### Tuning the minimum optical phonon frequency of Ba2HfTiO6 (P4mm) by biaxial strain in the (001) plane

The question is which biaxial strain in the (001) plane brings the minimum optical phonon frequency of Ba2HfTiO6 (P4mm) to 94.08 cm⁻¹, within 0.40 cm⁻¹. Each run uses PBEsol in VASP. Runs can be made at -2.4, -1.2, 0 and +1.2 % and at no other settings.

Run one: -1.2 %, with 93.20 cm⁻¹. Too low so far. With a single run the direction is unknown, so -2.4 % is tried next: 94.18 cm⁻¹. That is close enough to 94.08 cm⁻¹, within tolerance, so no further run is made. By interpolation, about -2.28 % would give exactly 94.08 cm⁻¹.